### Adjusting the biaxial strain in the (001) plane to reach a set density in SnO2 (rutile)

Using SevenNet-l3i5 in SevenNet 0.13.0, we determined the biaxial strain in the (001) plane required for the density of SnO2 (rutile) to equal 6.70 g/cm³ within 0.02 g/cm³. Runs are available at -2, -1, 0, +1 and +2 % and at no other settings.

The first calculation, at −2 %, gave 6.78 g/cm³. The current result was too high, and given that stretching a crystal usually lowers its density, the appropriate next setting was 0 %. This run returned 6.61 g/cm³. A straight line through the last two points reaches the target at about −1.1 %. The nearest available setting is −1 %, which gave 6.70 g/cm³. With this value inside the tolerance, the search was concluded.